A Fermi velocity of 5.0 ×10⁵ m/s, to within 0.3 ×10⁵ m/s, is wanted from among 12 crystals of the WC type. The Fermi velocity is worked out in VASP 6.6.1 with PBE+rVV10L, one crystal at a time. The table lists the volume per atom for each candidate, taken from earlier calculations.

| candidate | volume per atom (Å³) |
|---|---|
| WP | 14.530 |
| AuPt | 16.534 |
| MoN | 10.124 |
| MoP | 14.415 |
| VC | 9.289 |
| InAg | 20.809 |
| LiRh | 13.220 |
| InCu | 18.021 |
| InNi | 16.408 |
| NbC | 11.552 |
| MoC | 10.336 |
| InAu | 22.978 |

For crystals of the WC type, earlier results link a larger volume per atom with a higher Fermi velocity in most cases. That trend steers the choice of candidate. Starting with VC, the result is 2.8 ×10⁵ m/s. The result falls short. Choosing a larger volume per atom leads to NbC (11.552 Å³), which gives 3.6 ×10⁵ m/s. A straight line through the two latest results meets the target at a volume per atom of about 15.512 Å³. InNi (16.408 Å³) is the nearest still untried, and it gives 5.0 ×10⁵ m/s. The crystal matches the target of 5.0 ×10⁵ m/s, so no further crystals need checking.